## Search of crystals of two elements for a given electronic permittivity

Target: an electronic permittivity of 4.52 within 0.10, among 10 crystals of two elements. Each candidate is calculated in turn with LDA in VASP 6.6.1. Before these calculations, each structure was relaxed with PBE.

For each candidate, the band gap from earlier calculations is as follows.

| candidate | structure | band gap (eV) |
|---|---|---|
| AlN | wurtzite | 4.046 |
| NaF | rock salt | 5.739 |
| LiF | rock salt | 8.581 |
| BaCl2 | fluorite | 5.017 |
| BP | zinc blende | 1.202 |
| BaF2 | fluorite | 6.314 |
| Si3N4 | P6_3/m | 4.081 |
| ScF3 | ReO3 type | 5.987 |
| BaH2 | fluorite | 0.770 |
| TlI | rock salt | 2.003 |

Earlier results for crystals of two elements show that a larger band gap mostly goes with a lower electronic permittivity. This guides the choice among the candidates. Starting with LiF gives 2.08. To bring the value up, NaF with a smaller band gap (5.739 eV) is calculated next: 1.89. With NaF, the result moves away from the target despite its band gap. The search proceeds. Since the value is too low, the search moves to a smaller band gap: TlI (2.003 eV), giving 5.83. By a straight line through the last two results, the target lies at a band gap of about 3.245 eV. AlN (4.046 eV) is nearest and yields 4.55. The result is within the tolerance, and this crystal is the one sought.